Calculations with PBE in GPAW 26.7.0 were performed for one candidate at a time, to identify which of 10 films with (110) faces that contain silicon has an ionisation energy of 4.142 eV within 0.100 eV. Earlier calculations give the following values of the mean nearest-neighbour distance for the candidates.

```
candidate     crystal structure    film  mean nearest-neighbour distance (Å)
SiSe2(110)                I-42d  12.1 Å                                2.259
TiPtSi(110)        half-Heusler   8.3 Å                                2.482
Si3GeC2(110)             C222_1   9.1 Å                                2.022
SiS2(110)                 I-42d   9.5 Å                                2.099
VNiSi(110)         half-Heusler   7.8 Å                                2.324
SiO2(110)                C222_1   8.8 Å                                1.613
BeSiN2(110)               I-42d   8.6 Å                                1.711
HfSiTe4(110)             Cmc2_1   3.8 Å                                2.634
HfSiO4(110)               F-43m  11.7 Å                                1.688
SnSiO4(110)            I4_1/amd   7.0 Å                                1.748
```

Among films with (110) faces that contain silicon, a larger mean nearest-neighbour distance has mostly gone with a lower ionisation energy in earlier results, and the selection was made accordingly.

The search starts with VNiSi(110), which gives 4.781 eV. This is above the target, so a crystal with a larger mean nearest-neighbour distance was chosen next: TiPtSi(110), whose mean nearest-neighbour distance is 2.482 Å. It gives 4.180 eV. This crystal is the one sought, and the search ends after two runs.